Candidate by candidate, PBEsol+D3 calculations in SIESTA test 16 crystals that contain aluminium for an effective electron mass within 0.02 mₑ of 0.52 mₑ. The atomic positions and cell shapes are relaxed beforehand with PBEsol. Earlier calculations already give the band gap of each candidate, listed below.

| candidate | structure | band gap (eV) |
|---|---|---|
| LaAl2BiO6 | P4/nbm | 2.878 |
| GaAlN2 | P3m1 | 2.943 |
| AlInO3 | R3c | 2.437 |
| Al3In3As4P2 | Cm | 1.041 |
| Al3In2SbAs4 | R3m | 0.449 |
| Al3In3As2P4 | Cm | 1.449 |
| AlGa5As4P2 | R3 | 0.907 |
| AlB2N3 | I-4m2 | 3.020 |
| LaAlO3 | cubic perovskite | 3.424 |
| La2AlGaO6 | P4/mmm | 3.355 |
| AlGaS3 | Cm | 1.192 |
| Al2CdSe4 | I-4 | 2.165 |
| Al2GaP2N | Cm | 0.362 |
| Al5As3P2 | R3m | 1.222 |
| AlGa2N3 | I-4m2 | 2.495 |
| AlIn2N3 | I-4m2 | 0.623 |

Earlier data on crystals that contain aluminium suggest that the band gap and the effective electron mass rise together: a larger band gap mostly comes with a larger effective electron mass. The choice of candidates follows this.

For AlGa5As4P2, the first candidate, the calculation returns 0.11 mₑ. The result falls short. The next candidate, La2AlGaO6, has a larger band gap of 3.355 eV and yields 0.53 mₑ. With that, the search finds its crystal and ends.